Here the search runs over 10 crystals that contain niobium, seeking an effective hole mass of 1.5 mₑ within 0.1 mₑ. We compute one candidate at a time, with PBEsol in VASP 6.6.1.

For reference, the table below lists the minimum direct gap of every candidate, taken from earlier calculations.

```
candidate       structure  minimum direct gap (eV)
Li2Nb2PbO7         I4/mmm                      2.2
NbBiO4               Cmmm                      1.3
NbPb2BiO6            Amm2                      1.7
Li16TaNbP8O            R3                      1.9
LiNbS3                R-3                      1.1
Ba3NbGa3Si2O14       P321                      3.6
KNbO2            P6_3/mmc                      1.5
Na2Li2Ta3NbO12         R3                      3.2
NbZn2BiN4              Pm                      1.1
NbVWO8                 Cm                      1.9
```

Among crystals that contain niobium, a larger minimum direct gap has mostly gone together with a larger effective hole mass in earlier results, and we use this to choose. The first candidate is KNbO2, with an effective hole mass of 0.5 mₑ. Too low. The next candidate, Li2Nb2PbO7, has a larger minimum direct gap (2.2 eV) and gives 1.0 mₑ. From a straight line through the last two results, the target should lie at a minimum direct gap of about 2.9 eV. Among the remaining crystals, Na2Li2Ta3NbO12 is closest with 3.2 eV. Its result is 2.6 mₑ. There is no match, then. According to both the search rule and the results in hand, the crystal we want ought to have a minimum direct gap somewhere between 2.2 eV and 3.2 eV. None of the untried candidates lies between those values. Of everything computed, Li2Nb2PbO7 came closest, at 1.0 mₑ.